Candidates from crystals of space group R3m that contain arsenic with a required c-axis lattice thermal conductivity at 300 K

This search goes through 14 crystals of space group R3m that contain arsenic to find one with a c-axis lattice thermal conductivity at 300 K of 31 W/(m K) within 2 W/(m K). The calculations use PET-OMat-S in UPET, one crystal at a time.

Previous calculations have established the Debye temperature of each candidate. These values are collected here.

```
candidate    elastic Debye temperature (K)
AlBAsN                                 683
Al7Sb2As2P3                            377
Al4As3P                                410
Al4SbAs2P                              366
Al7As6P                                401
Al5SbAs3P                              372
B7Sb2As2P3                             653
In7As6P                                243
Ga4SbAs2P                              304
Al4CdAs4Te                             306
Ga5SbAs3P                              311
In5SbAs3P                              226
GaAlAs2                                348
Ga7Sb2As2P3                            313
```

In earlier results for crystals of space group R3m that contain arsenic, crystals with a higher Debye temperature were mostly found to have a higher c-axis lattice thermal conductivity at 300 K. This is taken into account when selecting the next candidate.

A first calculation, for B7Sb2As2P3, yields 48 W/(m K). This is too high, so a crystal with a lower Debye temperature is next: Al4As3P, whose Debye temperature is 410 K. It gives 35 W/(m K). A straight line through the last two results places the target at a Debye temperature of about 335 K. The closest remaining candidate is GaAlAs2 (348 K), which gives 30 W/(m K). This crystal therefore meets the requirement, which completes the search.